This search runs through 12 crystals that contain nitrogen, one revPBE calculation in GPAW at a time, until a minimum direct gap of 1.139 eV, within 0.090 eV, turns up. We take the structures as relaxed with PBEsol and do not relax them again. For each candidate, the table lists the mean atomic mass, which is known beforehand.

| candidate | mean atomic mass (u) |
|---|---|
| Zr3Si3N8 (C2) | 34 |
| Sb3N5 (Cmcm) | 54 |
| Al4GaB7N12 (P3m1) | 18 |
| AlGa4InN6 (P3m1) | 42 |
| GaInN2 (P3m1) | 53 |
| ZnGeN2 (Pna2_1) | 42 |
| GaAlN2 (R3m) | 31 |
| Ga2InN3 (P6_3mc) | 49 |
| Al4GaInN6 (Cm) | 31 |
| Al4GaIn7N12 (P3m1) | 48 |
| TaNbN2 (Imm2) | 75 |
| ScInN2 (P-4m2) | 47 |

The search draws on a trend in earlier results for crystals that contain nitrogen. Those with a higher mean atomic mass mostly show a smaller minimum direct gap. First up is Al4GaIn7N12, yielding 0.533 eV. That is too low, so we pick a crystal with a lower mean atomic mass: AlGa4InN6, with 42 u. It gives 1.111 eV. That matches the target of 1.139 eV, and the search ends after two runs.